For NaHO (Cmcm), the strain along [010] under uniaxial stress giving a minimum direct gap of 2.996 eV, within 0.008 eV, is located through PBE calculations in VASP. The answer must come from runs at -4.5, -3, -1.5 and 0 %, since these are the only settings that can be computed.

At 0 %, the result is 2.849 eV. The opening run at the end of the available range fell short of the target. With one side excluded, -1.5 % is tried next. It gives 2.901 eV. A straight line through the last two runs reaches the target near -4.2 %. The nearest available setting, -4.5 %, gives 3.001 eV. This is close enough to 2.996 eV. The search is complete.